Among 13 crystals that contain cadmium, we looked for one with a band gap of 1.14 eV, within 0.10 eV. The band gap was calculated with r2SCAN in GPAW 26.7.0, candidate by candidate.

We started from earlier results. The table gives the mean nearest-neighbour distance for each candidate.

| candidate | structure | mean nearest-neighbour distance (Å) |
|---|---|---|
| ZnCd2Br4F2 | Pmmm | 2.3343 |
| Cd3Pb | Cu3Au type | 3.2547 |
| CdAu2SiS4 | I-42m | 2.2939 |
| ZnCdSe2 | R3m | 2.4992 |
| CdF2 | rutile | 2.2158 |
| Cd7Pd3 | Im-3m | 2.7596 |
| CdPd | CsCl type | 2.8064 |
| ZnCd3Te4 | P-43m | 2.7245 |
| Mg2ZnCdS4 | Cm | 2.4023 |
| CdSnSb2 | I-42d | 2.8250 |
| ZnCdPb2As4 | I-4 | 2.5544 |
| ZrCdCu2Se4 | I-42m | 2.4800 |
| Cd7Pb | P4/mmm | 3.1130 |

The choice followed earlier results for crystals that contain cadmium. In these, the band gap was mostly smaller where the mean nearest-neighbour distance was larger.

1. A first calculation on CdPd gave a band gap of 0.00 eV.
2. Below the target. A crystal with a smaller mean nearest-neighbour distance was needed. We took ZnCdSe2 (2.4992 Å), which gave 1.18 eV.

With 1.18 eV, ZnCdSe2 was close enough to 1.14 eV. The search used two runs.